Selection among crystals of space group Cm by band gap

Which of 15 crystals of space group Cm has a band gap of 0.5 eV, within 0.1 eV? The band gap is calculated with PBE in GPAW 26.7.0, one candidate at a time. The structures used here come from an earlier relaxation with PBEsol. The mean atomic mass of each candidate is already known and listed below.

| candidate | mean atomic mass (u) |
|---|---|
| Al2Ga2SbAs2P | 62.0 |
| Al2GaN3 | 27.6 |
| AlGa2In3N6 | 49.6 |
| Zr3Hf2TiN4 | 73.5 |
| Ge2Bi2Te4Se | 128.1 |
| In2SiGeO7 | 40.2 |
| Al3Ga3As2N4 | 41.3 |
| In3AgSn | 114.2 |
| Si3GeSnC3 | 39.0 |
| Y3Sc2Al3N8 | 34.4 |
| Zr2SiGe3 | 71.4 |
| Al2GaAu3Se6 | 99.0 |
| Mg8TeSeS6 | 37.1 |
| Si5Ge7 | 54.1 |
| HfSi3Ge2C2 | 54.0 |

For crystals of space group Cm, earlier results suggest that a higher mean atomic mass usually comes with a smaller band gap, so the choice follows that trend.

The calculation for Al3Ga3As2N4, the first candidate, gives a band gap of 1.8 eV. The last value is too high. Choosing a higher mean atomic mass leads to Zr3Hf2TiN4, with a mean atomic mass of 73.5 u, which gives 0.0 eV. The last two points, taken on a straight line, give about 64.6 u as the mean atomic mass for the target. The nearest remaining crystal is Al2Ga2SbAs2P, at 62.0 u, and it yields 0.6 eV. Since this value is within the tolerance of the target, the crystal is the one sought, found after three runs.